## Which of the crystals of three elements had the wanted maximum atomic spin moment

Which of 12 crystals of three elements had a maximum atomic spin moment of 1.736 μB, within 0.100 μB? The maximum atomic spin moment was calculated for one candidate at a time with PBE in the unnamed plane-wave code.

The density of states near the Fermi level of the candidates had been calculated before, and the values appear in the table below.

| candidate | structure | DOS within 0.2 eV of the Fermi level (states/eV per atom) |
|---|---|---|
| Cr2CN | P4/mmm | 0.7 |
| BaTiN2 | P-6m2 | 0.6 |
| VMoO5 | Amm2 | 0.4 |
| RuBiO3 | R3m | 0.5 |
| PrNi2Sb2 | I4/mmm | 1.9 |
| TiCo2Mo | Heusler | 0.7 |
| MnCrP2 | P-3m1 | 0.6 |
| Mg4CuO5 | R-3m | 0.4 |
| Fe2PdPt | Pmmm | 0.7 |
| Al2CoPt | P4/mmm | 0.3 |
| MnFeGe2 | P2_1 | 0.7 |
| MnFeNi6 | Fm-3m | 0.7 |

The choice of candidates drew on a pattern seen earlier in crystals of three elements: where the density of states near the Fermi level was higher, the maximum atomic spin moment was mostly larger as well.

The calculation for Al2CoPt, the first candidate, gave 0.799 μB. Too low, and the search moved to a higher density of states near the Fermi level, choosing Cr2CN (0.7 states/eV per atom), which gave 1.797 μB. With that result, the search had found its crystal after two runs.